**Finding a crystal with a chosen maximum zone-centre phonon frequency without LO shift among crystals that contain tellurium**

Which of 10 crystals that contain tellurium has a maximum zone-centre phonon frequency without LO shift of 159.8 cm⁻¹, within 10.0 cm⁻¹? The maximum zone-centre phonon frequency without LO shift is calculated for one candidate at a time with r2SCAN+D3(BJ) in VASP.

Earlier calculations give the mean nearest-neighbour distance of each candidate, as listed below.

| candidate | mean nearest-neighbour distance (Å) |
|---|---|
| Al4TeSe2S (P3m1) | 2.465 |
| BiSbTe2Se (P2/m) | 3.001 |
| MoTeSe (P-6m2) | 2.625 |
| Sb4TeSe5 (Cm) | 2.833 |
| WTeSe (P-3m1) | 2.601 |
| In2TeSe (P-6m2) | 2.739 |
| VTe2 (P6_3/mmc) | 2.706 |
| K2Te (antifluorite) | 3.512 |
| Mg2Ga2Te2S3 (P-3m1) | 2.427 |
| As2Te3 (C2/m) | 2.706 |

In earlier results for crystals that contain tellurium, mean nearest-neighbour distance and maximum zone-centre phonon frequency without LO shift have mostly moved in opposite directions, a larger mean nearest-neighbour distance going with a lower maximum zone-centre phonon frequency without LO shift. This helps decide which candidate to try.

Starting with Sb4TeSe5, the maximum zone-centre phonon frequency without LO shift comes out at 206.2 cm⁻¹. To bring the value down, a crystal with a larger mean nearest-neighbour distance is chosen: BiSbTe2Se, at 3.001 Å. It gives 173.8 cm⁻¹. That is too high, so a crystal with a larger mean nearest-neighbour distance comes next: K2Te, whose mean nearest-neighbour distance is 3.512 Å. It gives 113.2 cm⁻¹. The search ended without a match. Judging by the results so far and the rule that guided the search, the wanted crystal should have a mean nearest-neighbour distance between 3.001 Å and 3.512 Å, but none of the untried candidates falls in that range. The closest result was that of BiSbTe2Se, at 173.8 cm⁻¹.